For SrPb3 (Cu3Au type), the biaxial strain in the (001) plane is to be found at which the mean nearest-neighbour distance comes to 3.455 Å ± 0.005 Å. Each setting is calculated with PBEsol in Quantum ESPRESSO. Calculations are available only at the following settings: -3, -2, -1 and 0 %.

A first calculation at 0 % returns 3.493 Å.

The value so far is too high. Since stretching a crystal usually moves its atoms apart, the next run moves to −2 %, which gives 3.423 Å.

Assuming a straight-line dependence through the last two runs, the target would be met at about −1.1 %. At −1 %, the nearest available setting, the result is 3.458 Å.

The deviation from the target is now within the tolerance. The search therefore ends after three runs.